The aim is to find the pressure giving Sr2ZrPbO6 (Fm-3m) a mean nearest-neighbour distance of 2.235 Å, accurate to 0.002 Å. Each run is an SCAN calculation in VASP. Only the settings 0, 2.5, 5 and 7.5 GPa are available for runs.

The search begins with a run at 0 GPa, giving 2.246 Å.

The value so far is too high. Since pressure usually brings the atoms closer together, the next run moves to 2.5 GPa, which gives 2.235 Å.

That is close enough to the target of 2.235 Å, and the search stops after two runs.